From 15 crystals that contain indium, a crystal is to be identified whose minimum direct gap is 2.4 eV, within 0.2 eV. The minimum direct gap is obtained one candidate at a time from G0W0@PBE calculations in VASP. The geometries used here come from a relaxation carried out beforehand with LDA. For each candidate, the already known mean atomic mass is listed below.

| candidate | structure | mean atomic mass (u) |
|---|---|---|
| In3BN4 | P3m1 | 51 |
| InAlN2 | P-6m2 | 42 |
| InPS4 | I-4 | 46 |
| AlInO3 | R3c | 38 |
| AlInO3 | R32 | 38 |
| InP | wurtzite | 73 |
| ScInCu2O4 | P-3m1 | 44 |
| Sc2AlInO6 | R3 | 33 |
| InCuO2 | P6_3/mmc | 53 |
| InTlSe2 | I4/mcm | 119 |
| In3AsP2 | P3m1 | 80 |
| AlIn3As4 | Cm | 84 |
| InP | zinc blende | 73 |
| YInAg2Te4 | I-4 | 116 |
| LiInO2 | P6_3/mmc | 38 |

The choice is guided by earlier results for crystals that contain indium: where the mean atomic mass is higher, the minimum direct gap mostly takes a smaller value.

The search begins with AlInO3 (R3c). Its minimum direct gap is calculated to be 4.4 eV. The result lies above the target. The next choice is therefore InP (wurtzite), whose mean atomic mass of 73 u is higher. Its result is 1.4 eV. The last two results, joined by a straight line, point to a mean atomic mass of about 61 u. The nearest candidate left is InCuO2 (53 u), which gives 2.1 eV. The last two results suggest, by a linear estimate, a mean atomic mass of about 44 u. ScInCu2O4 is closest among those left, at 44 u. It yields 2.5 eV. This crystal therefore satisfies the condition, and the search ends after four runs.